Target: a volume per atom of 14.47 Å³ ± 0.01 Å³ for LaTa3O9 (C2/m). Runs with SevenNet-0 in SevenNet 0.13.0 vary the strain along [001] under uniaxial stress until the target is met. Runs are possible only at -1.6, -0.8, 0, +0.8 and +1.6 %.

Starting at 0 %, the calculation returns 14.42 Å³. The value so far is too low. Since stretching a crystal usually gives it more volume, the next run uses +0.8 %. It gives 14.45 Å³. A straight line through the last two runs reaches the target near +1.33 %. The nearest available setting is +1.6 %, which gives 14.47 Å³. That is within the tolerance. The search ends after three runs.